The question here is at which share of In replaced by Ga the band gap of In2HgSe4 (I-4) reaches 1.245 eV, to within 0.010 eV. We answer it with r2SCAN calculations in VASP. Any answer must be taken from the settings that can actually be run, which are 0, 25, 50, 75 and 100 %.

The search begins with a run at 0 %, giving 1.040 eV. The first run used the setting at one end of the range, and its value came out too low. That leaves only the settings on one side, so 25 % is tried next. It gives 1.106 eV.

On a straight line through the two most recent points, the target would be met at about 78 %. The closest available setting, 75 %, gives 1.246 eV. The result lies within the tolerance, which ends the search after three runs.

Summary of runs, earliest first:

```
share replaced (%)  band gap (eV)
0                           1.040
25                          1.106
75                          1.246
```